The aim was to find the thickness of a film with (110) faces at which the mean nearest-neighbour distance of SiS2 (I-42d) reached 2.063 Å within 0.002 Å. This was determined from r2SCAN calculations in the unnamed plane-wave code. The grid of settings comprised 7.8, 9.7, 11.7 and 13.6 Å only.

A first calculation was made at 9.7 Å and gave 2.080 Å. As the first result lay above the target and its dependence on the setting was not yet known, the next run was made at 13.6 Å. This gave 2.096 Å.

The value had moved away from the target, so the search was reversed and continued at 7.8 Å, giving 2.064 Å. This agreed with the target of 2.063 Å within the tolerance, and no more runs were needed after three runs.